We wish to know the biaxial strain in the (001) plane at which the density of Nb6As5P (C2) comes to 7.78 g/cm³, give or take 0.02 g/cm³. Calculations with PBEsol, carried out in VASP 6.6.1, will settle the question. The calculations can be carried out only at the following settings: 0, +1, +2 and +3 %.

At 0 % the calculation gives 7.90 g/cm³.

Our value is too high at this stage. Since stretching a crystal usually lowers its density, the next setting to try is +1 %, and it gives 7.77 g/cm³.

The value is now close enough to 7.78 g/cm³, and no further runs are needed.